Using GLLB-SC in GPAW, I searched for the biaxial strain in the (001) plane at which GaCuPCl (I2_12_12_1) has a minimum direct gap of 2.24 eV, within 0.01 eV. For the structures themselves, a prior relaxation with PBE was used. Keep in mind that calculations could only be done for -1.5, -1, -0.5 and 0 %.

First try: -1.5 %, which gives 2.04 eV.

With the first run at the end of the range already too low, the search could only move one way. Running -0.5 % gave 2.16 eV.

A straight line through the last two runs reaches the target at about +0.17 %. The nearest available setting is 0 %, which gives 2.23 eV.

That is within tolerance of the target, so the search stops here.